Selection from crystals that contain hafnium by band gap

We search 12 crystals that contain hafnium for one with a band gap of 1.44 eV to within 0.20 eV, computing each candidate in turn with rSCAN in VASP 6.6.1.

For each candidate, the formation energy is known from earlier calculations and is listed below.

| candidate | structure | formation energy (eV/atom) |
|---|---|---|
| HfPbO3 | P4mm | −2.8625 |
| HfNi2Si2 | I4/mmm | −0.7837 |
| HfPtSi | half-Heusler | −1.1101 |
| BaSrHf2O6 | Fm-3m | −3.7417 |
| BaHf2PbO6 | Amm2 | −3.3090 |
| HfTiPb2O6 | P4/mmm | −2.7102 |
| Hf2GeSnO8 | Cmm2 | −2.8440 |
| Hf2SnPb3O9 | Amm2 | −2.4580 |
| HfIn3N4 | Pm-3m | −0.3034 |
| BaCaHf2O6 | Amm2 | −3.6914 |
| HfN | rock salt | −2.0106 |
| HfSnPb2O6 | P4mm | −2.2884 |

For crystals that contain hafnium, a smaller band gap has mostly been found together with a higher formation energy, and the selection relies on this.

The first candidate is BaHf2PbO6, with a band gap of 4.22 eV. Since the value lies above the target, we choose HfPtSi, a crystal with a higher formation energy (−1.1101 eV/atom). It returns 1.45 eV. After two runs, this crystal is identified as the one sought.